Calculations with PBEsol in VASP were used to find the pressure giving CdS (wurtzite) a mean nearest-neighbour distance of 2.4582 Å, within 0.0030 Å. Only the settings 0, 2, 4 and 6 GPa were available for the runs.

A first run at 0 GPa gave 2.5248 Å. The result up to this point was too high, and pressure usually brings the atoms closer together. The search therefore went on with 2 GPa, which gave 2.4997 Å. From the last two runs, a linear estimate pointed to about 5.3 GPa. At 6 GPa, the nearest setting available, the result was 2.4580 Å. This was within the tolerance, and the search ended after three runs.